Let me now determine at which shear strain between [001] and [110] the mean nearest-neighbour distance of AlRu (CsCl type) equals 2.539 Å to within 0.003 Å. I calculate it with PBEsol, running Quantum ESPRESSO. For this question I work with the settings 0, +1.5, +3 and +4.5 % only, because those are the ones at which a run can be done.

At 0 % I obtain 2.577 Å. My first run used a setting at one end of the range, and the value came out too high. That leaves settings on one side only, so I try +1.5 % next, which gives 2.558 Å. A straight line through the last two runs reaches the target at about +3.0 %. The nearest setting available is +3 %, which gives 2.540 Å. The result lies within the tolerance of the target, so I am done after three runs.